## Target Fermi velocity for NiCuRu (Imm2): scan of pressure

At which pressure does the Fermi velocity of NiCuRu (Imm2) reach 2.18 ×10⁵ m/s within 0.01 ×10⁵ m/s? Determined by calculations with LDA in VASP 6.6.1. The available settings are limited to 0, 2.5, 5, 7.5 and 10 GPa.

Run 1 at 0 GPa: 2.14 ×10⁵ m/s. Since the first run, at an extreme setting, fell short, the remaining candidates all lie on one side. 5 GPa gives 2.18 ×10⁵ m/s. The search is complete after two runs, as this result lies within tolerance.